Among 10 crystals that contain lithium, the search looks for a minimum direct gap of 0.85 eV, within 0.09 eV. Each candidate receives its own calculation with PBEsol in VASP. The following table gives the formation energy of each candidate from earlier calculations.

| candidate | formation energy (eV/atom) |
|---|---|
| NaLiSe2 (P3m1) | −0.8156 |
| NaLi5Bi2 (P3m1) | −0.5097 |
| LiCu3O2 (R-3m) | −0.7639 |
| Sr2Li2TeC (Pmn2_1) | −0.3166 |
| LiAl4Cu3O8 (C2) | −2.1545 |
| Li2TlBiCl6 (Fm-3m) | −0.9993 |
| KLiTa2S6 (R3) | −0.9760 |
| Li2WGeO6 (P4/m) | −2.0018 |
| CsLiH2O2 (Pm) | −1.4056 |
| LiZr2BiO6 (Pmm2) | −2.6478 |

Among crystals that contain lithium, a higher formation energy mostly goes with a smaller minimum direct gap, according to earlier results. The search uses this to choose candidates.

1. A calculation for Li2TlBiCl6, the first candidate, gives a minimum direct gap of 1.41 eV.
2. Too high. A candidate with a higher formation energy follows, namely NaLi5Bi2 at −0.5097 eV/atom, and yields 0.53 eV.
3. By a linear estimate, the target corresponds to a formation energy of about −0.6877 eV/atom. Of the candidates left, LiCu3O2 with −0.7639 eV/atom comes closest and returns 1.26 eV.

After three runs, the search stops with no crystal found. The results and the guiding rule give the wanted crystal a formation energy between −0.7639 eV/atom and −0.5097 eV/atom, yet none of the untried candidates lies there. NaLi5Bi2 comes closest, with 0.53 eV.